At which biaxial strain in the (0001) plane does the strain normal to the plane of HfTi2W3N6 (P3m1) reach −1.15 %, within 0.10 %? Calculations with r2SCAN in VASP answer this. Calculations are available only at the following settings: -2, -1, +1 and +2 %.

A first calculation at −1 % yields 0.57 %.

So far the result is too high. It is known that a crystal that is stretched in a plane usually gets thinner across it. The search therefore continues with +2 % and obtains −1.14 %. The search is complete, since the result now meets the target of −1.15 % within the tolerance. It used two runs.